### Finding the pressure that sets the mean nearest-neighbour distance of HfTiTa2Si4 (Pmmm)

The aim is to find the pressure at which HfTiTa2Si4 (Pmmm) has a mean nearest-neighbour distance of 2.5538 Å within 0.0030 Å, using PBEsol calculations in VASP 6.6.1. Runs are available only at 0, 5, 10, 15 and 20 GPa.

Run 1 at 0 GPa: 2.5901 Å.

The current value is too high, and pressure usually brings the atoms closer together. This points to 10 GPa as the next setting. It gives 2.5553 Å.

The value falls inside the tolerance, and the search ends here.